This section looks for the share of Zn replaced by Cd that brings the mean nearest-neighbour distance of Zn3WN4 (Pmn2_1) to 1.997 Å within 0.004 Å. Each run is a PBEsol calculation in VASP. The available settings are 0, 16.7, 66.7, 83.3 and 100 %. Nothing in between can be computed.

The first run, at 66.7 %, gives 1.986 Å. Too low so far. To see which way the value moves, we try 83.3 % and get 1.998 Å. This is within the tolerance of the target, so the search stops here. Between the runs, an interpolation puts exactly 1.997 Å at roughly 81.9 %.